We determine the biaxial strain in the (001) plane at which the mean nearest-neighbour distance of Ti3Cu4 (I4/mmm) reaches 2.61 Å to within 0.01 Å, using PET-OMat-S calculations in UPET 0.3.1. No settings other than -2.4, -1.2, 0, +1.2 and +2.4 % were included in the calculations.

Starting at 0 %, we obtain 2.59 Å. The present value is too low. Because stretching a crystal usually moves its atoms apart, the appropriate next setting is +2.4 %, and this yields 2.63 Å. From a linear estimate through the last two points, the target should lie at roughly +1.2 %. At +1.2 %, the closest available setting, we obtain 2.61 Å. Agreement with 2.61 Å is thus achieved within the tolerance, concluding the search after three runs.